## Finding the pressure that gives AlSbP2Br2 (P2/m) the mean nearest-neighbour distance we want

Our goal here is a mean nearest-neighbour distance of 2.443 Å for AlSbP2Br2 (P2/m), within 0.002 Å. We vary the pressure and calculate each setting with PET-MAD-S 1.6 in UPET. The settings we can actually compute are 0, 1, 2, 3 and 4 GPa, and that is the full list.

The first run, at 0 GPa, gives 2.473 Å. Right now we are too high. Here the physics helps: pressure usually brings the atoms closer together. That points us to 2 GPa, which gives 2.457 Å. A straight line through our last two results says about 3.7 GPa. We pick 4 GPa, the setting nearest to it, and get 2.442 Å. That is within the tolerance, so we stop here after three runs.